A survey of crystals of four elements for a chosen minimum direct gap

Which of 10 crystals of four elements has a minimum direct gap of 3.78 eV, within 0.07 eV? The minimum direct gap is determined for one candidate at a time with SIESTA using WC. For each of the candidates, the formation energy has already been calculated in earlier work, and these values are collected in the table below.

\begin{tabular}{lrr}
\hline
candidate & structure & formation energy (eV/atom) \\
\hline
HfSi2GeO8 & I-4m2 & -2.6211 \\
BaSrTi2O6 & P4mm & -3.3709 \\
Ga5InAs3P3 & P3m1 & -0.2947 \\
Be3HgSeS3 & P3m1 & -0.6974 \\
ZrTiPb2O6 & P4/mmm & -2.5260 \\
Sr2ZrHfO6 & Amm2 & -3.5268 \\
Zr2HfTiS8 & P-42m & -1.5083 \\
AlGaIn2O6 & P-6m2 & -2.0929 \\
ScCuNF & P3m1 & -1.5774 \\
Zr2HfPb3O9 & Cmmm & -2.5989 \\
\hline
\end{tabular}

The choice of candidates was guided by earlier results for crystals of four elements, in which a higher formation energy is mostly accompanied by a smaller minimum direct gap.

Beginning with ScCuNF, one obtains a minimum direct gap of 1.42 eV. As the result falls short of the target, the search turns to a crystal with a lower formation energy, namely BaSrTi2O6 (−3.3709 eV/atom), and obtains 2.19 eV. The value lies below the target, which points to a candidate whose formation energy is lower. For Sr2ZrHfO6, with −3.5268 eV/atom, the result is 3.75 eV. This crystal is therefore the one that was sought, and the search ended there.